I want the minimum direct gap of YSc2In2N5 (R3m) to come to 1.23 eV, within 0.01 eV, and I search for the biaxial strain in the (0001) plane that achieves this with PBE calculations in CP2K 2026.2. For the structures themselves I relied on a prior relaxation with LDA. For this exercise, runs are possible at 0, +0.8, +1.6 and +2.4 % only.

At 0 %, the first result is 1.09 eV. Too low on the first run, at a setting that cannot be pushed further: so the remaining candidates all lie on one side. The next run uses +0.8 % and gives 1.16 eV. By a straight line through the two most recent points, the target lies at about +1.60 %. At +1.6 %, the closest setting I can use, I get 1.23 eV. That is within the tolerance, which ends the search.